The biaxial strain in its plane at which the work function of Nb2PdTe6 (single layer) reaches 4.80 eV, within 0.01 eV, was sought by calculations at the r2SCAN level with GPAW 26.7.0. No runs can be carried out except at -1.5, -0.75, 0, +0.75 and +1.5 %.

At 0 %, a value of 4.87 eV was obtained in the first run. With the value above the target and only one run available, a second point was required. At -0.75 %, 4.83 eV was obtained. According to a straight line through the last two runs, the target lies at about -1.31 %. The closest setting available, -1.5 %, gave 4.78 eV. No setting reaches the target within the tolerance. The target of 4.80 eV lies between the results for the neighbouring settings -1.5 % and -0.75 %, but neither result is close enough. The closest is obtained with -1.5 %, at 4.78 eV. A straight line between the two results reaches the target at about -1.20 %.